To find the biaxial strain in the (10-10) plane at which HfTi2Pb3O9 (P-3m1) attains a minimum direct gap of 2.138 eV, within 0.010 eV, we performed a series of optB86b-vdW calculations with VASP. Structural relaxation had been carried out separately with PBE before the properties were computed. Since runs are possible only at -3, -2, -1 and 0 %, the answer is restricted to these values.

The first calculation, at 0 %, gives 2.279 eV. With the first run at the edge of the range giving too high a value, the search could continue in one direction only, and the run at −1 % then gave 2.222 eV. Although the change went the right way, it was too small, and the next calculation was therefore made further on, at −2 %. It yields 2.141 eV. The result is thus within the tolerance, and the search concluded after three runs in total.

A complete record of the runs discussed above is given in the table that follows, in the order of their execution.

| strain (%) | minimum direct gap (eV) |
|---|---|
| 0 | 2.279 |
| −1 | 2.222 |
| −2 | 2.141 |